## Finding a crystal with a set band gap among crystals of space group Fm-3m that contain bromine

Which of 14 crystals of space group Fm-3m that contain bromine has a band gap of 0.720 eV, within 0.100 eV? The search answers this by calculating one candidate at a time with r2SCAN in GPAW. The following table gives the mean nearest-neighbour distance of each candidate. The values come from earlier calculations.

```
candidate   mean nearest-neighbour distance (Å)
Cs2InAgBr6                               2.9564
K2SeBr6                                  2.8299
Cs2SnPbBr6                               3.1656
Rb2SnBr6                                 2.8836
Cs3BiBr6                                 3.2136
Na2TeBr6                                 2.9325
Cs2WBr6                                  2.8211
Rb3SbBr6                                 3.1208
Rb2PdBr6                                 2.7641
Cs2AgAsBr6                               2.9259
K2TaBr6                                  2.8142
Cs2PdBr6                                 2.7922
Cs2MoBr6                                 2.8404
Cs3InBr6                                 3.0668
```

Within crystals of space group Fm-3m that contain bromine, the band gap is mostly larger where the mean nearest-neighbour distance is larger. This rule from earlier results directs the search.

1. Rb2SnBr6 is calculated first. It gives 1.673 eV.
2. This is above the target. The next crystal is Cs2PdBr6, whose mean nearest-neighbour distance of 2.7922 Å is smaller. It gives 0.872 eV.
3. A linear estimate from the last two results gives a mean nearest-neighbour distance of about 2.7749 Å. The closest remaining candidate is Rb2PdBr6, with 2.7641 Å. Its result is 0.695 eV.

The tolerance is met. The search ends after three runs.